We determine, with PBEsol calculations in VASP, the biaxial strain in the (10-10) plane that brings the mean nearest-neighbour distance of ZnO (wurtzite) to 1.969 Å within 0.001 Å. The available settings are limited to -0.8, 0, +0.8 and +1.6 %.

A first calculation at 0 % gives 1.973 Å.

So far the value is too high. The next setting, -0.8 %, is chosen on the side indicated by the fact that stretching a crystal usually moves its atoms apart, and it gives 1.969 Å. The result lies within the tolerance, so the search stops here.